How the share of Br replaced by Se sets the gap between filled and empty levels of BeBr2 (Ibam)

At which share of Br replaced by Se does the gap between filled and empty levels of BeBr2 (Ibam) reach 1.04 eV, within 0.10 eV? We answer this with r2SCAN+rVV10 calculations in VASP. The geometries were taken from an earlier relaxation carried out with r2SCAN+D3(BJ). We can run calculations at 0, 5, 12.5 and 25 %, and at no other settings.

At 5 %, the starting point, the result is 1.43 eV.

The value is above the target. One run alone cannot tell us the direction, so we try 25 % next and obtain 1.04 eV.

That is within the tolerance, so the search stops here.